**Which of the films that contain indium comes closest to a target surface energy?**

Problem: among 13 films that contain indium, find one with a surface energy within 0.050 J/m² of 1.110 J/m². Method: PBEsol, in VASP 6.6.1, calculating one candidate after another.

Before the search, we gather the mean nearest-neighbour distance of each candidate from earlier calculations into a table.

\begin{tabular}{lrrr}
\hline
candidate & crystal structure & film & mean nearest-neighbour distance (Å) \\
\hline
In3Sb2P(11-20) & P3m1 & 4.5 Å & 2.6404 \\
ScInN2(010) & Pmc2\_1 & 12.2 Å & 2.0745 \\
Al2GaIn2As5(11-20) & R3m & 4.1 Å & 2.4602 \\
InRh(110) & CsCl type & 11.3 Å & 2.7156 \\
InCuO2(10-10) & R-3m & 4.8 Å & 1.8717 \\
InAu2Sb(100) & Pmmn & 6.6 Å & 2.7584 \\
InAlN2(010) & Cm & 5.0 Å & 1.9070 \\
In2TeSe(11-20) & R-3m & 6.4 Å & 2.8782 \\
AlGa2In2As5(100) & Imm2 & 8.2 Å & 2.4841 \\
InS(010) & Pnnm & 16.0 Å & 2.5516 \\
In2Te5(100) & I4/m & 4.0 Å & 2.8234 \\
MnInNi2(110) & Heusler & 8.4 Å & 2.4912 \\
ScZnInO4(11-20) & R3m & 8.5 Å & 1.9907 \\
\hline
\end{tabular}

For films that contain indium, earlier results suggest that the surface energy tends to be lower when the mean nearest-neighbour distance is larger. We let this guide the search.

1. We start with InCuO2(10-10). The calculation gives 1.439 J/m².
2. We are above the target, so we move to ScZnInO4(11-20), with a larger mean nearest-neighbour distance of 1.9907 Å. Its result is 1.120 J/m².

This is the crystal we were looking for, so the search ends after two runs.